Search among crystals that contain cobalt for a crystal with a set Debye temperature

It is to be found which of 12 crystals that contain cobalt reaches a Debye temperature of 347 K to within 8 K. For this, PBEsol calculations in the unnamed plane-wave code are run on one candidate at a time. The following table gives the mean atomic mass, already known, for each candidate.

```
candidate,mean atomic mass (u)
Co2P (antifluorite),49.61
CoNiW2 (Pmmm),121.33
Ta2Co (I4/mcm),140.28
TaCo3 (Cu3Au type),89.44
GaCo3Ge2 (P6/mmm),65.30
Nb2CoRu (P4/mmm),86.45
CoCuSn2 (P-3m1),89.97
LiCo2Sn (Heusler),60.88
FeCo3Ge (Cmcm),61.05
TaCo2N3 (C2/m),56.81
Al4CoIr2 (R-3m),78.76
Nb3Co2Cu (P4/mmm),76.69
```

Earlier results for crystals that contain cobalt show that those with a higher mean atomic mass mostly have a lower Debye temperature. This trend is used to guide the choice of candidates.

A first calculation was made for CoCuSn2, giving 303 K. The value is too low. The search moves to a lower mean atomic mass. For Nb3Co2Cu, with 76.69 u, the result is 342 K. The target of 347 K is met by this crystal, so the search is ended here.